At which biaxial strain in the (0001) plane does the band gap of Ba2LaTaO6 (R-3) come to 3.310 eV, within 0.040 eV? The search answers this with PBE calculations in SIESTA. Calculations are available only at 0, +1.5, +3 and +4.5 %.

A first calculation at 0 % yields 3.600 eV. A value that is too high came from the first run. That run used a setting at the end of the range. The remaining candidates all lie on one side. +1.5 % comes next. The result is 3.424 eV.

A linear estimate gives about +2.5 %. The run is made at +3 %, as close as the settings allow. The result is 3.247 eV. No setting meets the tolerance. The target of 3.310 eV falls between the results for +1.5 % and +3 %. These two settings are neighbours. +3 % comes closest, at 3.247 eV. Linear interpolation puts the target at about +2.5 %.